The lattice parameter a of InP (zinc blende) should come to 5.95 Å, within 0.01 Å. I searched for the share of P replaced by As that does this, using SevenNet-0 in SevenNet 0.13.0. The calculations can only be done at 0, 25, 50, 75 and 100 %, so those are the values to pick from.

I started at 100 %. That gave 6.19 Å. The value from the first run was too high, and that run already used an extreme setting. So the search can only go one way. 50 % comes next and gives 6.05 Å.

A linear estimate from the last two runs puts the target near 14 %. I used 25 %, the closest setting available. The result was 6.00 Å. Still short of the target, though the direction was right. I tried 0 % next. The result was 5.96 Å. This lies within the tolerance of the target. The search took four runs.